This section searches 12 crystals of space group Fm-3m for a density of 4.1 g/cm³, with a tolerance of 0.3 g/cm³. The calculations use r2SCAN in the unnamed code and proceed candidate by candidate.

For each candidate, the mean atomic mass is known in advance, as listed below.

```
candidate	mean atomic mass (u)
K2SiF6	24.47
KLaZr2O6	45.64
Ba2NbRuO6	56.46
MnFePd6	93.66
Ca6SiSnN2	41.53
Cs2SnBr6	95.99
Ba2HfTiSe6	97.48
Al7Ag	37.09
InPd7	107.47
Rb3CeF6	51.05
Cu3Sn	77.34
ScTaPb2O6	73.63
```

The choice is guided by a trend seen in earlier results for crystals of space group Fm-3m. In these, the density is mostly higher where the mean atomic mass is higher. The search starts with MnFePd6. The result is 10.7 g/cm³. This is too high, so a crystal with a lower mean atomic mass comes next. It is Al7Ag, with a mean atomic mass of 37.09 u, and it gives 3.8 g/cm³. This lies within the tolerance. This crystal is the one that was sought.